At which biaxial strain in the (001) plane does the density of NiIrGe2 (Pmn2_1) come to 10.85 g/cm³? We accept results within 0.01 g/cm³. The calculations use PBE in VASP 6.6.1. Only the following settings are possible for the runs: -0.5, 0, +0.5 and +1 %.

The first run is at 0 %. It gives 10.95 g/cm³. It is known that stretching a crystal usually lowers its density. The current value is too high, so the next setting was +1 %. This run gave 10.85 g/cm³. This result is within the tolerance. The search took two runs in total.